## Finding the share of Hf replaced by Ti that gives HfO2 (P4_2/nmc) a target density

We determine the share of Hf replaced by Ti at which the density of HfO2 (P4_2/nmc) reaches 10.5 g/cm³ within 0.2 g/cm³, using MACE-MPA-0 calculations in MACE. The accessible settings are limited to 0, 25, 50 and 75 %.

A first calculation at 75 % returns 5.9 g/cm³. Starting from the outermost setting produced a result that was too low. This leaves one side of the range, and 25 % is tried next, giving 8.9 g/cm³. Since the previous step did not go far enough, 0 % is tried and returns 10.4 g/cm³. The result agrees with the target of 10.5 g/cm³ within the tolerance, and the search is complete.